The question here is at which biaxial strain in the (0001) plane the maximum zone-centre phonon frequency without LO shift of Cd3TeSeS (P3m1) reaches 268.3 cm⁻¹, within 0.9 cm⁻¹. Calculations with PBEsol in CP2K are used to answer it. Calculations are available only at the following settings: -1.5, 0, +1.5 and +3 %.

We begin at +3 % and obtain 259.0 cm⁻¹. The opening run was placed at the edge of the range of settings. Its result fell short of the target, which leaves only the settings on one side to explore. Moving to +1.5 % gives 262.1 cm⁻¹. A straight line through the last two runs reaches the target at about -1.5 %. The nearest available setting is -1.5 %, which gives 270.1 cm⁻¹. Since the results at -1.5 % and +1.5 % bracket the target, the next run is at 0 %, in between, and it yields 265.5 cm⁻¹. Neither -1.5 % nor 0 % gives a result within the tolerance, although the target of 268.3 cm⁻¹ lies between their results. Since they are neighbouring settings, there is nothing left to try. We report -1.5 % as the closest, with 270.1 cm⁻¹, and note that a straight line between the two results reaches the target near -0.9 %.

The table below lists every run described above, in the order in which it was carried out.

```json
[
  {"strain (%)": 3, "max. phonon at Γ, no LO shift (cm⁻¹)": 259.0},
  {"strain (%)": 1.5, "max. phonon at Γ, no LO shift (cm⁻¹)": 262.1},
  {"strain (%)": -1.5, "max. phonon at Γ, no LO shift (cm⁻¹)": 270.1},
  {"strain (%)": 0, "max. phonon at Γ, no LO shift (cm⁻¹)": 265.5}
]
```